Calculations with MACE-MPA-0 in MACE are used to identify which of 12 crystals that contain bismuth reaches a mean nearest-neighbour distance of 2.76 Å, within 0.03 Å. The candidates are treated one at a time. The candidates are listed below together with their mean atomic mass, which is known beforehand.

```
candidate              mean atomic mass (u)
KNb2BiO6 (I-42m)                      52.99
SnBiO4 (I-4m2)                        65.28
KFe2BiAs (I4mm)                       86.94
TiRuBi2O6 (R-3m)                      66.29
SrCa2BiP (P4/mmm)                     81.55
ScBiO3 (Cc)                           60.39
CrBi2O6 (I-42m)                       62.88
Au2Bi (cubic Laves)                  200.97
LuNiBi (half-Heusler)                147.55
KTi2BiO6 (I-42m)                      43.98
CaFePbBiO6 (F-43m)                    60.81
Ag2BiO3 (Pnn2)                        78.79
```

Previous results for crystals that contain bismuth reveal that the mean atomic mass and the mean nearest-neighbour distance tend to rise together, those with a higher mean atomic mass mostly having a larger mean nearest-neighbour distance. This helps to narrow the search.

1. The first candidate is SnBiO4, whose mean nearest-neighbour distance comes out as 2.12 Å.
2. Since the value is too low, the next candidate should have a higher mean atomic mass. LuNiBi, with 147.55 u, gives 2.77 Å.

With this value close to 2.76 Å, the search has found its crystal after two runs.